Which of the crystals of four elements has the wanted effective hole mass

Here is how I searched 11 crystals of four elements for an effective hole mass of 0.450 mₑ, within 0.060 mₑ. The runs used PBE in VASP 6.6.1, one candidate at a time. Here is the band gap of each candidate from earlier calculations.

```
candidate    structure  band gap (eV)
ZnAl2P2I2           C2            1.1
Mg2Pb3SeS4         R3m            0.6
YSc3Al4N8         R-3m            0.7
MgSc2SiO6        P-6m2            2.1
Mg3SnPb2Se6       C2/m            0.7
YAl2InO6            R3            3.2
ScNbSn2O6         Amm2            2.4
Ba2NbSbO6         Amm2            0.6
Al2Ga2Sb3As         C2            0.3
ZnHgPb6S8         P2/m            1.0
LaScB2O6           R-3            4.6
```

Among crystals of four elements, a larger band gap mostly goes with a larger effective hole mass. That guides the choice here.

I started with YAl2InO6, which gave 1.652 mₑ. The value was too high, so the next candidate needed a smaller band gap. YSc3Al4N8 has 0.7 eV. Its result was 0.467 mₑ. That matches 0.450 mₑ within the tolerance. This is the one. It took two runs.